The aim here is to find, among 12 crystals that contain nitrogen, one with an elastic constant C33 of 167 GPa to within 20 GPa. Each candidate is calculated in turn using PET-OMAD-S in UPET 0.3.1.

For reference, the following table lists the volume per atom of each candidate, taken from earlier calculations.

<table>
<tr><th>candidate</th><th>volume per atom (Å³)</th></tr>
<tr><td>GaInN2 (P4/nmm)</td><td>11.1</td></tr>
<tr><td>GaBN2 (P3m1)</td><td>8.6</td></tr>
<tr><td>NaN3 (R-3m)</td><td>14.7</td></tr>
<tr><td>ScInN2 (I-42d)</td><td>14.8</td></tr>
<tr><td>TiTaCN (P3m1)</td><td>10.5</td></tr>
<tr><td>Ta2WN3 (P-6)</td><td>11.0</td></tr>
<tr><td>W5MoN6 (P3m1)</td><td>11.5</td></tr>
<tr><td>Hf2Nb2CN3 (P4mm)</td><td>11.1</td></tr>
<tr><td>Y3AlN4 (P3m1)</td><td>15.8</td></tr>
<tr><td>YSc2InN4 (I4/mmm)</td><td>12.4</td></tr>
<tr><td>ScInN2 (P-4m2)</td><td>14.8</td></tr>
<tr><td>YSc3Al3N7 (R3m)</td><td>10.3</td></tr>
</table>

Earlier work on crystals that contain nitrogen suggests a helpful rule for them: where the volume per atom is larger, the elastic constant C33 is mostly lower. This guides the choice.

First up is Y3AlN4, which gives 98 GPa.

That is too low, so we turn to a crystal with a smaller volume per atom: ScInN2 (I-42d), whose volume per atom is 14.8 Å³. It gives 170 GPa.

That makes it the crystal the search was after, and it ends after two runs.